The aim of this search is to find the biaxial strain in the (0001) plane at which the strain normal to the plane of BaVSe3 (P6_3/mmc) reaches -1.548 %, within 0.200 %. The question is answered with PBE calculations in GPAW 26.7.0. Only the settings -3, -1.5, +1.5 and +3 % are available for the runs.

The search begins at -3 %, where the result is 2.006 %. A crystal that is stretched in a plane usually gets thinner across it, as is known from physics. With the current value too high, this fixes the side on which the next setting lies, and +1.5 % was therefore run. Its result was -0.840 %.

The last two runs define a straight line that crosses the target at about +2.6 %. Of the available settings, +3 % is closest, and it yields -1.506 %. With this result the target of -1.548 % is met within the tolerance, and the search ends.